**Pressure required for a target density in Hf3Si3N8 (C2)**

At which pressure does the density of Hf3Si3N8 (C2) come to 7.54 g/cm³, within 0.04 g/cm³? Calculations with PBEsol in VASP are used to answer this. The available settings are limited to 0, 5, 10 and 20 GPa.

The search begins at 5 GPa, which gives 7.74 g/cm³. So far the result is too high. It is known that pressure raises the density. This points to 0 GPa as the next setting, and it gives 7.54 g/cm³. The result lies close enough to the target of 7.54 g/cm³, so no further run is needed.